Using the unnamed code at the r2SCAN level, we calculate the minimum direct gap of 9 crystals that contain gallium one at a time until a value of 2.256 eV, within 0.090 eV, is found.

The table below gives the mean nearest-neighbour distance of each candidate, taken from previous calculations.

```
candidate   structure  mean nearest-neighbour distance (Å)
AlGa2P3         I-4m2                                 2.36
GaIn4AsP4         R3m                                 2.51
Ga4P3N          P-4m2                                 2.23
AlGaInSb3      P6_3mc                                 2.70
AlGa5P6            Cm                                 2.36
Al2GaInN4        Pmm2                                 1.94
Sc2Ga5InN8      P-42m                                 1.99
AlGaCu2O4       P-3m1                                 1.88
YAl6GaO12          P1                                 1.81
```

Among crystals that contain gallium, previous calculations show that a larger mean nearest-neighbour distance generally accompanies a smaller minimum direct gap. The selection is informed by this correlation.

For the first candidate, Ga4P3N, the calculated minimum direct gap is 0.906 eV. Since the result lies below the target, the next candidate should have a smaller mean nearest-neighbour distance. The choice is Al2GaInN4 (1.94 Å), giving 2.213 eV. Agreement with 2.256 eV is achieved within the tolerance, identifying this crystal as the one sought.